The question is at what strain along [110] under uniaxial stress the density of Nb3Au (Pm-3n) reaches 11.263 g/cm³, to within 0.007 g/cm³. It is answered by calculations with PET-OMAD-S in UPET 0.3.1. The set-up allows 0, +1.5, +3 and +4.5 % only, so any answer has to come from one of these.

A first calculation at +1.5 % comes out at 11.362 g/cm³. +3 % was chosen next because stretching a crystal usually lowers its density and the last value was too high. It comes out at 11.318 g/cm³. On a straight line through the last two results, the target would lie at about +4.9 %. The nearest setting to hand is +4.5 %. It gives 11.268 g/cm³. That is near enough to 11.263 g/cm³. Search finished after three runs.